## Search for a target band gap among crystals that contain magnesium

Out of 12 crystals that contain magnesium, I wanted one whose band gap came to 2.09 eV within 0.20 eV. I ran GLLB-SC calculations in GPAW 26.7.0, one candidate after another. The geometries came from an earlier relaxation with PBEsol.

For every candidate the mean atomic mass was already available, as listed below.

```
candidate   structure  mean atomic mass (u)
MgZnHgTe3        P3m1                112.18
Mg2ZnO3         P-3m1                 27.00
MgZn3S4            Pm                 43.59
Mg3HgF8          Pmmm                 35.46
MgZnS2             Cm                 38.45
Ca2MgC3N6        C2/m                 18.71
Mg4H5F3          Imm2                 13.27
Mg2HgTe2Se       Imm2                 97.23
Mg3SiGe2N6       P31m                 27.53
MgZn3O4          Amm2                 35.56
Mg5ZnO6          Cmmm                 23.57
MgPbS2           Pmmn                 73.91
```

In earlier results for crystals that contain magnesium, the band gap was mostly smaller when the mean atomic mass was higher, which I used to pick the next candidate. The first candidate was Mg3HgF8, and its band gap came out as 5.43 eV. The result was above the target, so the next candidate needed a higher mean atomic mass. I chose MgPbS2 (73.91 u), which gave 2.12 eV. The result was within the tolerance, so the search among the crystals ended here after two runs.